The aim is to find the biaxial strain in the (0001) plane at which Ge (P6_3/mmc) has a mean nearest-neighbour distance of 2.444 Å (tolerance 0.002 Å). Calculations were run with PBEsol in GPAW. The available settings are limited to -2, -1, 0, +1 and +2 %.

The first run, at 0 %, gives 2.458 Å.

It is known that stretching a crystal usually moves its atoms apart. As the value at this point was too high, -1 % was chosen next and returned 2.445 Å.

This meets the target within the tolerance, and the search finished after two runs.